Using PBEsol in Quantum ESPRESSO, we search for the pressure at which the lattice parameter a of LiCoO2 (R-3m) equals 2.7931 Å, give or take 0.0030 Å. Calculations are available only at 0, 5, 10 and 15 GPa, so the answer has to be one of these settings.

Starting at 0 GPa, we find 2.8145 Å.
With the value too high, the relevant fact is that pressure usually shortens the lattice parameters. Accordingly the next run uses 10 GPa, giving 2.7763 Å.
The linear estimate from the last two runs is about 5.6 GPa. The nearest setting we can use is 5 GPa, giving 2.7946 Å.
This lies within the tolerance, so 2.7931 Å counts as reached after three runs in total.